One candidate at a time, the minimum direct gap of 12 crystals that contain rubidium is calculated with PBE in CP2K until one comes to 6.59 eV within 0.20 eV. All structures were relaxed with PBEsol before these calculations. The mean atomic mass of each candidate is already known and is listed below.

```
candidate      structure  mean atomic mass (u)
Rb4HCl3           P4/mmm                  56.2
RbLiF2              C2/c                  32.6
Rb2Se2SN2O3           Pm                  43.7
Rb3Ge3I6Br2Cl         Cm                  95.4
CsRbPt3S4           Fmm2                 103.5
CsRbCl2            P-3m1                  72.3
RbK5Cl6             C2/m                  41.1
RbKPtI6            F-43m                 120.1
Cs3RbI2Br2          R-3m                 112.2
RbTlPb2I6         P4/mmm                 146.6
CsRbSn2Cl6        P4/mmm                  66.8
CsRbPb2I6         P4/mmm                 139.4
```

The choice is guided by earlier results for crystals that contain rubidium: where the mean atomic mass is higher, the minimum direct gap is mostly smaller.

First comes Rb2Se2SN2O3. Its minimum direct gap is 1.20 eV. The result falls short, so a lower mean atomic mass is tried: RbLiF2, at 32.6 u, gives 6.55 eV. Close enough to 6.59 eV, so this crystal is the one looked for.